At which share of K replaced by Na does the density of K2TeO3 (P-3) reach 3.90 g/cm³, within 0.03 g/cm³? This is answered by calculations with MACE-MPA-0 in MACE. The possible settings for a run are limited to 0, 25, 50, 75 and 100 %, so the answer has to be found among these values.

At 25 %, the starting point, the calculation gives 3.54 g/cm³. The value lies below the target, and a single point does not tell the direction, so we try 75 % next and obtain 3.78 g/cm³. The value moved toward the target but did not reach it. Going further, to 100 %, gives 3.90 g/cm³. With this the target of 3.90 g/cm³ is met within the tolerance, and the search is complete.